Which of 11 crystals that contain caesium has a volume per atom of 28.1 Å³, within 1.0 Å³? The volume per atom is calculated with PBE in VASP 6.6.1, one candidate at a time. For guidance, here is the known mean atomic mass of each candidate:

| candidate | structure | mean atomic mass (u) |
|---|---|---|
| Cs2NiPd2Se4 | Fmmm | 95 |
| CsKBrNO8 | I-4m2 | 33 |
| CsAgAuCl3 | Ama2 | 91 |
| Cs2NaBiI6 | Fm-3m | 126 |
| Cs4InAgH8 | Cmmm | 54 |
| Cs2PtI6 | Fm-3m | 136 |
| Cs2Na2TeS | P4mm | 79 |
| Cs4NbBiCl12 | R-3m | 70 |
| Cs2TaBiS6 | Fm-3m | 85 |
| Cs2NaLaF6 | Fm-3m | 54 |
| Cs2La2Sb2O | Imm2 | 115 |

Among crystals that contain caesium, those with a higher mean atomic mass mostly have a larger volume per atom. We use this trend to choose the next candidate. The first candidate is Cs2NiPd2Se4. Its volume per atom comes out at 30.4 Å³. This is too high. The next candidate should have a lower mean atomic mass. Cs2TaBiS6, at 85 u, gives 28.7 Å³. Its result meets the target of 28.1 Å³. This crystal is the answer.